The share of S replaced by Se is sought at which YAuS2 (P3m1) has a bulk modulus of 49.4 GPa within 1.0 GPa. Each run is a PET-OMat-S calculation in UPET 0.3.1. Calculations are available only at 0, 16.7, 66.7, 83.3 and 100 %.

The search begins at 100 %, giving 28.9 GPa. The first run used an extreme setting and gave a value that is too low, which leaves settings on one side only. The next is 66.7 %, giving 38.1 GPa. A linear estimate from the last two runs puts the target near 26 %. The closest setting available is 16.7 %, which gives 46.0 GPa.

Moving further in the same direction, a run at 0 % gives 49.6 GPa. The result is within the tolerance, so the search stops here, after four runs. Interpolated between runs, 49.4 GPa corresponds to about 0.9 %.